### Finding the strain along [001] under uniaxial stress that gives Al4As3PO16 (I-4) the wanted minimum direct gap

We want to find the strain along [001] under uniaxial stress at which Al4As3PO16 (I-4) has a minimum direct gap of 6.305 eV, within 0.005 eV. The runs are done with HSE06@PBE in GPAW 26.7.0. The structures used here were not relaxed with the same method: they had been relaxed with PBE beforehand. Keep in mind that calculations are available only at -3, -1.5, 0, +1.5 and +3 %, so the answer has to be one of these settings.

The first run, at −1.5 %, gives 6.329 eV. Since the result lies above the target and a single run shows no trend, we add a run at 0 %. It gives 6.307 eV. The target is met within the tolerance, and the search is complete.